Using PBE in VASP 6.6.1, we search for the share of As replaced by Sb that gives Al4As3P (Cm) a density of 3.50 g/cm³, within 0.02 g/cm³. The choice is limited to 0, 33.3, 66.7 and 100 %, because runs were possible only at these settings.

At 0 %, the first calculation gives 3.31 g/cm³. With the first run at the limit of the range and its value too low, only the settings on the far side were left to try. 66.7 % came next and gave 3.67 g/cm³.

A linear estimate from the last two runs puts the target at about 35 %, so the next run is at 33.3 %, the nearest setting available. It gives 3.50 g/cm³. The result lies close enough to 3.50 g/cm³ to count as a match, and the search stopped here.